At which strain along a shortest lattice vector under uniaxial stress does the band gap of Hf2Se3S (single layer) reach 0.439 eV, within 0.010 eV? Calculations with PBEsol in FLEUR MaX-R8.1 answer this. At settings other than -1.6, -0.8, 0, +0.8 and +1.6 %, no runs can be done.

Starting at +1.6 % yields 0.506 eV. Too high: that was the outcome of the first run, made at the end of the available range. With the search now confined to one side, 0 % is tried next and gives 0.439 eV. This falls within the tolerance, so the search for 0.439 eV ends with two runs.